## Picking a crystal by its band gap: a look at crystals that contain zinc

We are looking for a crystal with a band gap of 0.4 eV, within 0.1 eV, among 13 crystals that contain zinc. The band gap of each candidate is calculated with LDA in CP2K, one by one. Before these calculations, the structures had been relaxed with HSE06.

What we already know is the mean atomic mass of each crystal:

```
candidate      structure  mean atomic mass (u)
Zn2HgS3               P1                  71.3
MgZnC2N4            P2/m                  21.2
Zn2HgTe3              P1                 119.0
ZrZnN2              P3m1                  46.2
ZnCN2               R-3m                  26.4
ZnSe         zinc blende                  72.2
MgZn3C4N8           R-3m                  23.8
Mg2ZnCdO4           P3m1                  36.3
Y2ZnNiO6             R-3                  39.8
Zn4CdTeSe4          Imm2                  81.7
ZnS          zinc blende                  48.7
Zn2Cd3Te3S2          R3m                  91.5
ZnAlNO            Pca2_1                  30.6
```

Among crystals that contain zinc, a higher mean atomic mass has mostly gone together with a smaller band gap in earlier results. That helps decide which candidate to try. Zn2HgTe3 goes first, and its band gap comes out at 0.0 eV. Since the value falls short, we look for a lower mean atomic mass and choose Zn2Cd3Te3S2, with 91.5 u. Its result is 0.0 eV. The result is below the target, so we turn to a crystal with a lower mean atomic mass, namely ZnSe (72.2 u), which gives 1.0 eV. The linear estimate from the last two results is a mean atomic mass of about 83.8 u. That makes Zn4CdTeSe4, with 81.7 u, the nearest remaining match, and it gives 0.4 eV. This crystal fits the target of 0.4 eV, and the search ends here.